### Finding the biaxial strain in the (0001) plane at which TaNbAg2O6 (R3) reaches a target volume per atom

At which biaxial strain in the (0001) plane the volume per atom of TaNbAg2O6 (R3) comes to 12.29 Å³, within 0.04 Å³, is settled here by calculations with PET-MAD-S 1.6 in UPET. Within this work, runs are possible at -3, -1.5, 0, +1.5 and +3 % and at no other settings.

A first run is made at -1.5 % and gives 11.92 Å³.

It is known that stretching a crystal usually gives it more volume. With the present value too low, the next run therefore uses +1.5 %, which yields 12.30 Å³.

This meets the target: at +1.5 %, the result is 12.30 Å³, reached after two runs.

Exactly 12.29 Å³ would follow, by interpolation between the runs, at about +1.42 %.